## MgZnO2 (P3m1): mean nearest-neighbour distance controlled by strain along [11-20] under uniaxial stress

To locate the strain along [11-20] under uniaxial stress that brings the mean nearest-neighbour distance of MgZnO2 (P3m1) to 1.968 Å (tolerance 0.001 Å), we carried out a series of rigid-ion Morse calculations with LAMMPS. Calculations are available only at the following settings: -3, -1.5, 0, +1.5 and +3 %.

An initial calculation at 0 % yields 1.970 Å.
Because stretching a crystal usually moves its atoms apart, a value that is too high indicates on which side the target lies. The next run was therefore made at -3 % and yielded 1.965 Å.
Drawing a straight line through the two most recent runs gives an estimate of about -1.2 %. The nearest setting available is -1.5 %, which yields 1.968 Å.
This agrees with the target of 1.968 Å within the tolerance, and the search ends after three runs.